The search covers 11 crystals of space group Fm-3m and seeks a band gap of 3.1 eV, within 0.2 eV. Each step is one r2SCAN calculation in the unnamed plane-wave code.

Each candidate's formation energy, as found in earlier calculations, is given in the table.

```
candidate   formation energy (eV/atom)
InAu6Sn                        -0.0314
CoPt7                          -0.0891
Ba2TaAlO6                      -3.2989
Cs2LiLaCl6                     -2.4680
Mg2Sc6O                        -0.7172
Ba2AlOsO6                      -2.5404
Ba2LiRuO6                      -2.0845
AlRh7                          -0.2848
Ba2GaOsO6                      -2.2484
Ba2InOsO6                      -2.2242
K3MoI6                         -1.2221
```

In earlier results for crystals of space group Fm-3m, formation energies and band gaps mostly move in opposite directions. A higher formation energy thus suggests a smaller band gap. InAu6Sn is calculated first and gives 0.0 eV. To raise the result, the next crystal has a lower formation energy: Ba2LiRuO6, -2.0845 eV/atom, giving 0.0 eV. The value falls short of the target, so the choice moves to a lower formation energy. Ba2TaAlO6 (-3.2989 eV/atom) gives 4.1 eV. The result is above the target. A higher formation energy is needed, so Ba2AlOsO6 (-2.5404 eV/atom) comes next and gives 0.6 eV. All four runs are done, and none gives the wanted crystal. By the search rule and the results, its formation energy should be between -3.2989 eV/atom and -2.5404 eV/atom, but no untried candidate falls there. The closest result was 4.1 eV, for Ba2TaAlO6.